Among 14 crystals of space group Pm, a mean nearest-neighbour distance of 2.213 Å (tolerance 0.040 Å) is sought. Each candidate is calculated in turn with PBE using VASP 6.6.1. The mean atomic mass of each candidate is already known and is listed below.

```
candidate	mean atomic mass (u)
TaNb3As4O20	38.55
ZrTi2WSi4	60.39
AlGa2InAs2N2	57.39
AlIn3Sb3As	101.46
Zr2HfSi2GeN8	42.99
ZnSn5Se5S	90.49
KLiH2O2	13.34
GaIn3As2N2	74.01
Al2Ga2As3N	54.02
Al3Ga3CoNiPt2	79.79
AlGa2BiN4	53.93
ZrTiW2Si4	77.39
HfTi2VO8	37.76
AlGa5As5P	65.10
```

Earlier results for crystals of space group Pm show that those with a higher mean atomic mass mostly have a larger mean nearest-neighbour distance. This guides the choice.

Starting with ZnSn5Se5S gives a mean nearest-neighbour distance of 2.657 Å.

Since the value is above the target, a candidate with a lower mean atomic mass follows: AlGa5As5P, at 65.10 u. Result: 2.454 Å.

Joining the last two results by a straight line, the target corresponds to a mean atomic mass near 34.96 u. Next is HfTi2VO8, at 37.76 u, giving 1.846 Å.

A straight line through the last two results puts the target at a mean atomic mass of about 54.26 u. Of the remaining candidates, Al2Ga2As3N comes nearest, with 54.02 u. It gives 2.218 Å.

It matches the target of 2.213 Å. Search complete after four runs.